For TaW3O8 (Pmmm), we want the biaxial strain in the (100) plane at which its density equals 10.54 g/cm³ within 0.01 g/cm³. Runs with PBE in VASP 6.6.1 settle this. Calculations were possible only at -2.25, -1.5, -0.75 and 0 %.

Starting with 0 %, we get 10.36 g/cm³. The value so far is too low. Since stretching a crystal usually lowers its density, the next setting should lie on the side that corrects this, so we try -0.75 %, which gives 10.45 g/cm³. Drawing a straight line through the last two results, we expect the target at about -1.50 %. The nearest setting we can use is -1.5 %. It gives 10.54 g/cm³. The result is within the tolerance, so the search is complete after three runs in total.